This entry searches 13 crystals that contain germanium for a volume per atom of 19.6 Å³, allowing a deviation of 0.6 Å³. Each candidate is calculated separately with PBE in the unnamed plane-wave code. As a guide, the table below gives the mean atomic mass, which is known for every candidate:

```
candidate	mean atomic mass (u)
SiGeSn (Cm)	73
Pd3PtSi2Ge2 (Amm2)	89
Ge4Sn2TeSeS4 (Amm2)	72
TaW3Si7Ge (Cm)	83
YAuGe (P6_3mc)	120
AlInSiGeO7 (P1)	32
Ni3Pt5Si6Ge2 (Pm)	92
Co3Ge2 (P-6m2)	64
SiGe3Sn2 (Cmc2_1)	81
V4Co2Ni2SiGe3 (Fmm2)	57
Hf3Ge2SnC2 (P3m1)	103
SiGe3Sn2N8 (Pm)	43
Ge2Bi2Te5 (Cm)	133
```

Earlier results for crystals that contain germanium show that those with a higher mean atomic mass mostly have a larger volume per atom. This guides the choice of candidates.

Starting with Ni3Pt5Si6Ge2, one obtains a volume per atom of 14.7 Å³. Being too low, this result points to a crystal with a higher mean atomic mass. The choice falls on YAuGe (120 u), which yields 21.2 Å³. On a linear estimate from the two most recent results, the target corresponds to a mean atomic mass near 113 u. The closest remaining candidate is Hf3Ge2SnC2, at 103 u. Its result is 20.3 Å³. The search ends without a match. From the results so far and the rule that guided the search, the wanted crystal should have a mean atomic mass between 92 u and 103 u. None of the untried candidates falls in that range. The closest result was that of Hf3Ge2SnC2, at 20.3 Å³.